Finding the share of Si replaced by Ge that gives Si3SnO8 (Pmmm) its target volume per atom

For Si3SnO8 (Pmmm), we are looking for the share of Si replaced by Ge that gives a volume per atom of 9.53 Å³ within 0.04 Å³. Each run is a rigid-ion Morse calculation in LAMMPS. For now, the set of settings we can run is limited to 0, 33.3, 66.7 and 100 %.

At 0 %, the starting point, the result is 9.22 Å³. A value that is too low from the very end of the range narrows things down to one side. Our next run therefore used 33.3 %, and it returned 9.52 Å³. That does it. At 33.3 % the result is 9.52 Å³, which meets the target of 9.53 Å³, after two runs in total.